Using r2SCAN+D3(BJ) in GPAW 26.7.0, we calculate the mean nearest-neighbour distance of 10 crystals that contain iodine one at a time until we find one that reaches 2.989 Å within 0.030 Å. For each candidate the mean atomic mass is already known, as the following table shows.

```
candidate          mean atomic mass (u)
Be2IBr3 (Cm)                      64.11
SI (Aea2)                         79.48
HgI (I4/mmm)                     163.75
ReMoP2I2 (Pmc2_1)                 99.65
BeI2 (Ibam)                       87.60
Bi2IBr (C2/m)                    156.19
TeI2 (rutile)                    127.13
Be4IBr6Cl (Pm)                    56.49
BaI2 (Pnma)                      130.38
BiI (C2/m)                       167.94
```

Among crystals that contain iodine, a higher mean atomic mass has mostly gone together with a larger mean nearest-neighbour distance in earlier results. We use this trend to decide which candidate to try next.

The search opens with ReMoP2I2, whose calculated mean nearest-neighbour distance is 2.479 Å. To raise the result, a candidate with a higher mean atomic mass is selected: BaI2 (130.38 u), giving 3.525 Å. If we draw a straight line through the last two results, the target falls at a mean atomic mass of roughly 114.63 u. The closest remaining candidate is TeI2, at 127.13 u, which yields 2.986 Å. Since this is within the tolerance of the target, this crystal is the one we were looking for.